We want to find the biaxial strain in the (001) plane at which GePb4C3 (P-4m2) has a volume per atom of 22.094 Å³, within 0.050 Å³. To find it, we use calculations with revPBE+D3(BJ), carried out in CP2K 2026.2. Calculations are available only at the following settings: -3, -1.5, 0, +1.5 and +3 %.

The first run, at -3 %, gives 21.425 Å³. The value so far is too low. Since stretching a crystal usually gives it more volume, the next setting should lie on the side this indicates, so we try 0 %. It gives 21.968 Å³.

The change was in the right direction but not large enough. So we move further, to +1.5 %, which gives 22.194 Å³. The results for 0 % and +1.5 % enclose the target of 22.094 Å³. These two settings are neighbours, so there is nothing in between to try, and neither result lies within the tolerance. The closest result is the one for +1.5 %, namely 22.194 Å³. On a straight line between the two, the target corresponds to roughly +0.8 %.